Search among crystals that contain chromium for a set formation energy

Search among 13 crystals that contain chromium for a formation energy of −2.0740 eV/atom, tolerance 0.0700 eV/atom. Method: r2SCAN in VASP, one candidate per run. Earlier runs already give the mean nearest-neighbour distance for all candidates. See the table.

| candidate | mean nearest-neighbour distance (Å) |
|---|---|
| TiCrSiC (R3m) | 2.1477 |
| NbCrSiC (Pmm2) | 2.2186 |
| NbCrN2 (P-6m2) | 2.1101 |
| Cr2AlGe (P6_3/mmc) | 2.5713 |
| LaCrTeO6 (P-31m) | 2.0105 |
| Cr3Sn (Pm-3n) | 2.4449 |
| Cr2AlB (P6_3/mmc) | 2.1574 |
| Nb2CrMoN2 (P2_1/m) | 2.1200 |
| CrN (WC type) | 2.0129 |
| CrMoP2 (P-6m2) | 2.3707 |
| NbCrC (P4/nmm) | 2.0405 |
| CrMoN2 (P6_3/mmc) | 2.0640 |
| TiCrN2 (P4/mmm) | 2.0915 |

The choice follows a trend seen in earlier results. For crystals that contain chromium, those with a larger mean nearest-neighbour distance mostly have a higher formation energy.

Nb2CrMoN2 is calculated first and gives −0.8647 eV/atom. Above target. Next candidate: CrN, whose mean nearest-neighbour distance is smaller at 2.0129 Å. Result: −0.4746 eV/atom. The result for CrN moved away from the target, against the rule of thumb. The mean nearest-neighbour distance does not decide alone. The search continues. Since the value is too high, we choose LaCrTeO6, whose mean nearest-neighbour distance is smaller at 2.0105 Å. Its result is −2.1218 eV/atom. That matches the target of −2.0740 eV/atom. This is the crystal sought.